Task: find, among 13 crystals that contain yttrium, a crystal whose formation energy is -1.021 eV/atom (tolerance 0.100 eV/atom). Method: PBE, program: SIESTA, one candidate per run.

For each candidate, the volume per atom is already available from previous calculations:

| candidate | volume per atom (Å³) |
|---|---|
| YSc2InAs4 (I4/mmm) | 22.892 |
| La2YScO6 (P3m1) | 14.610 |
| LaYNb2O8 (C2) | 13.456 |
| Y3ScO6 (R-3) | 14.377 |
| YZnSi (P-62m) | 19.213 |
| YAg2Te2F (Cmmm) | 26.608 |
| YSc2In2N5 (Imm2) | 12.908 |
| Y2Sc3Ga2N7 (Imm2) | 12.126 |
| Y5Ni2Bi (I4/mcm) | 25.143 |
| KYF4 (R-3m) | 16.530 |
| Y5Pd2Bi (I4/mcm) | 26.467 |
| NaYZn6P5 (I4mm) | 18.726 |
| Y2AsTe2S (P-3m1) | 26.097 |

In earlier results for crystals that contain yttrium, the volume per atom and the formation energy mostly rise together: a larger volume per atom, a higher formation energy. This trend guides the search among the candidates.

We start with Y2Sc3Ga2N7. The result is -1.435 eV/atom.

Too low, so a larger volume per atom is chosen: LaYNb2O8, at 13.456 Å³. Result: -3.216 eV/atom.

The rule of thumb fails for LaYNb2O8, whose result moved away from the target. So the volume per atom is not sufficient as a guide, and the search proceeds. To raise the result, YSc2InAs4 is taken next, with a larger volume per atom of 22.892 Å³. It gives -1.009 eV/atom.

This crystal meets the target -1.021 eV/atom within the tolerance, so it is the one sought. The search ends after three runs.